Search over share of In replaced by Al for a chosen mean nearest-neighbour distance of InAs (zinc blende)

Runs with PBEsol+D3(BJ) in VASP are used to find the share of In replaced by Al at which InAs (zinc blende) reaches a mean nearest-neighbour distance of 2.5004 Å. A deviation of up to 0.0050 Å is accepted. Calculations are available only at 0, 25, 50, 75 and 100 %.

The first run is at 100 %. It gives 2.4382 Å. The first run used an extreme setting. Its value was too low. Only settings on one side remain. The next run uses 75 %. It gives 2.4631 Å. The change was in the right direction but too small. So the search moves on to 25 %. The value there is 2.5114 Å. Between 25 % and 75 % the value passes the target. The next run is placed at 50 %. It gives 2.4875 Å. 25 % and 50 % are neighbouring settings. The target of 2.5004 Å lies between their results. Neither result is within the tolerance. The closer one is 25 %, with 2.5114 Å. A straight line between the two results reaches the target at about 37 %.

The runs described above are listed below in the order in which they were made.

```
share replaced (%)	mean nearest-neighbour distance (Å)
100	2.4382
75	2.4631
25	2.5114
50	2.4875
```